### Crystals that contain cadmium: a search by elastic constant C13

We search 9 crystals that contain cadmium for one with an elastic constant C13 of 66.2 GPa, allowing 2.0 GPa either way. Each candidate is calculated on its own, with MACE-MPA-0 in MACE. The table below lists the mean nearest-neighbour distance for each candidate, taken from earlier calculations.

| candidate | mean nearest-neighbour distance (Å) |
|---|---|
| Zn2Cd2HgS5 (R3m) | 2.46 |
| Zn2Cd4Se5S (P3m1) | 2.57 |
| EuCd2SbAs (P-3m1) | 2.90 |
| Cd4Bi2O (I4/mmm) | 2.56 |
| Mg2CdHg3O6 (R3) | 2.10 |
| ScIn3Cd2O8 (R-3m) | 2.18 |
| Li6ZnCd (R-3m) | 2.80 |
| Cd3Se2S (P-3m1) | 2.82 |
| CaZnCdS3 (P3m1) | 2.50 |

Earlier results for crystals that contain cadmium show that those with a larger mean nearest-neighbour distance mostly have a lower elastic constant C13. We use this to guide our choice.

First we calculate CaZnCdS3 and get an elastic constant C13 of 31.4 GPa.

The value is below the target. We move to a smaller mean nearest-neighbour distance and pick Mg2CdHg3O6, with 2.10 Å, which gives 67.1 GPa.

We have found our crystal, so the search is finished.